Searching films with (010) faces for a wanted ionisation energy

The task: among 9 films with (010) faces, find one with an ionisation energy of 5.0 eV, within 0.1 eV. Each candidate takes a vdW-DF-cx calculation in SIESTA, run one after another. The structures used here come from an earlier relaxation with PBE, a different method. From earlier calculations we already know the band gap for each candidate:

| candidate | crystal structure | film | band gap (eV) |
|---|---|---|---|
| GaIn3Sb4(010) | Cm | 9.2 Å | 0.712 |
| MgZn4CdO6(010) | Cm | 5.0 Å | 1.947 |
| Cd5Se2S3(010) | Cm | 6.4 Å | 1.781 |
| RbKLa2Te4(010) | C2/m | 4.7 Å | 2.379 |
| Si2N2O(010) | Cmc2_1 | 8.3 Å | 2.865 |
| TaAlN2O(010) | Cc | 9.2 Å | 1.400 |
| Ta2O5(010) | Cmmm | 19.7 Å | 0.825 |
| Ga2SbAs(010) | Pmc2_1 | 14.6 Å | 0.243 |
| Sc5InN6(010) | Cmmm | 20.5 Å | 0.336 |

For films with (010) faces, earlier results suggest that the ionisation energy is mostly higher when the band gap is larger. We let this guide the search. First comes Sc5InN6(010): 3.8 eV. The result is below the target, so we move to a larger band gap. The crystal TaAlN2O(010), at 1.400 eV, gives 5.0 eV. This crystal meets the target within the tolerance, and the search ends after two runs.